To find which of 13 crystals that contain tantalum has a density of 15.2 g/cm³ within 0.4 g/cm³, I calculated the candidates one by one with PET-OMAD-S in UPET. The mean atomic mass of each candidate is already known and is listed in the following table.

| candidate | structure | mean atomic mass (u) |
|---|---|---|
| Ba2TaGaO6 | P4/mmm | 62.1 |
| TaSn | WC type | 149.8 |
| Ta2NbCN2 | P3m1 | 82.5 |
| Ta3Nb2VN6 | P-6 | 72.0 |
| Ta2WC3 | C2/m | 97.0 |
| LiTaO3 | R-3 | 47.2 |
| CaTa2O6 | P-31m | 55.3 |
| Ta5WN3 | Cm | 125.6 |
| RbTaO3 | cubic perovskite | 62.9 |
| Li2TaAsO6 | P4/m | 36.6 |
| Ta3Si5 | Pmmm | 85.4 |
| TaAl6W | C2/m | 65.8 |
| TaW2C | R-3m | 140.2 |

I picked the next candidate using a trend seen in earlier results for crystals that contain tantalum, where those with a higher mean atomic mass mostly also have a higher density.

1. For the first candidate, Ba2TaGaO6, the calculation gives 7.8 g/cm³.
2. To raise the result, I turned to TaW2C, which has a higher mean atomic mass of 140.2 u. Its result is 16.8 g/cm³.
3. Linearly, the last two results suggest a mean atomic mass of roughly 126.3 u. The nearest remaining candidate, Ta5WN3 (125.6 u), gives 16.2 g/cm³.
4. Drawing a straight line through the two most recent results gives a mean atomic mass of roughly 101.3 u. I therefore calculated Ta2WC3 (97.0 u), the nearest candidate left, and obtained 15.0 g/cm³.

The search therefore ends here, with this crystal as the one sought.